# Search over pressure for a target lattice parameter c of Au4SnSb (R3)

For Au4SnSb (R3), the pressure is varied until the lattice parameter c comes to 14.011 Å, within 0.020 Å. The calculations use r2SCAN in VASP. Calculations are limited to 0, 2, 4, 6 and 8 GPa.

The first run, at 8 GPa, gives 13.564 Å. The current value is too low. Since pressure usually shortens the lattice parameters, the next run uses 4 GPa, which gives 13.763 Å.

A straight line through the last two runs reaches the target at about -1.0 GPa. The nearest available setting is 0 GPa, which gives 14.011 Å. 0 GPa is the answer, with a result of 14.011 Å.